### Selection from crystals that contain hafnium by formation energy

Among 11 crystals that contain hafnium, one with a formation energy of −0.58 eV/atom, within 0.05 eV/atom, was sought. Each candidate was calculated in turn with PET-OMat-S in UPET.

Values of the mean nearest-neighbour distance from earlier calculations are given below for all candidates.

<table>
<tr><th>candidate</th><th>mean nearest-neighbour distance (Å)</th></tr>
<tr><td>Hf4NbC5 (I4/mmm)</td><td>2.2896</td></tr>
<tr><td>Hf2Nb3C2N3 (C2/m)</td><td>2.2048</td></tr>
<tr><td>ScHf3Ti4Si8 (Pm)</td><td>2.5336</td></tr>
<tr><td>Hf2NiRu (Immm)</td><td>2.7561</td></tr>
<tr><td>Hf3MoN4 (Pmn2_1)</td><td>2.2491</td></tr>
<tr><td>HfVMoC2 (R3m)</td><td>2.1332</td></tr>
<tr><td>Zr5HfN6 (P2/m)</td><td>2.2732</td></tr>
<tr><td>MgHfN2 (I4_1/amd)</td><td>2.2011</td></tr>
<tr><td>HfFe4Mo (P6_3mc)</td><td>2.5103</td></tr>
<tr><td>SrHfBi2Sb4 (P4/mmm)</td><td>3.2715</td></tr>
<tr><td>HfVS4 (P-4m2)</td><td>2.4512</td></tr>
</table>

Among crystals that contain hafnium, earlier results had shown that the formation energy was mostly higher where the mean nearest-neighbour distance was larger. The candidates were picked with this in mind.

The calculation for SrHfBi2Sb4, taken first, gave −0.18 eV/atom.

Being too high, the result pointed to a smaller mean nearest-neighbour distance. Hf2NiRu (2.7561 Å) was calculated next and gave −0.57 eV/atom.

Its result matched −0.58 eV/atom within the tolerance, which made it the crystal looked for.